Search for a given shear modulus among crystals of space group Cm

The question addressed here is which of 14 crystals of space group Cm has a shear modulus of 14 GPa, within 1 GPa. The shear modulus is calculated for one candidate at a time with MACE-MPA-0 in MACE 0.3.16. The table below lists the mean nearest-neighbour distance of every candidate, taken from earlier calculations.

| candidate | mean nearest-neighbour distance (Å) |
|---|---|
| B4PN3 | 1.63 |
| MgCdSn2O6 | 2.05 |
| HfTi2WO8 | 1.92 |
| Y2ZrHfO7 | 2.08 |
| Y2SiSnO7 | 1.86 |
| VCoNiRuSi8 | 2.33 |
| Cu4Hg2GePbSe2S6 | 2.37 |
| CdCu2SnSeS3 | 2.39 |
| AlGa4SbAs4 | 2.50 |
| Ga2Ni3Sn2 | 2.50 |
| Sn4Se3S5 | 2.63 |
| Al2GaInSe6 | 2.46 |
| MnZnCd2Te4 | 2.77 |
| Ga8SbAsP6 | 2.40 |

The choice of candidates rests on earlier findings for crystals of space group Cm, according to which their mean nearest-neighbour distances and shear moduli mostly vary in opposite directions.

For Y2SiSnO7, the first candidate, the shear modulus is found to be 37 GPa. This result is too high, so a crystal with a larger mean nearest-neighbour distance is taken next: Y2ZrHfO7, whose mean nearest-neighbour distance is 2.08 Å. It gives 29 GPa. The value lies above the target. The next candidate is therefore Cu4Hg2GePbSe2S6, with a larger mean nearest-neighbour distance of 2.37 Å, and its calculation yields 17 GPa. According to a straight line through the two most recent results, the target corresponds to a mean nearest-neighbour distance of about 2.44 Å. The candidate closest to this value is Al2GaInSe6, with 2.46 Å, and it produces 13 GPa. The result matches the target of 14 GPa, so this crystal is the one sought, found after four runs.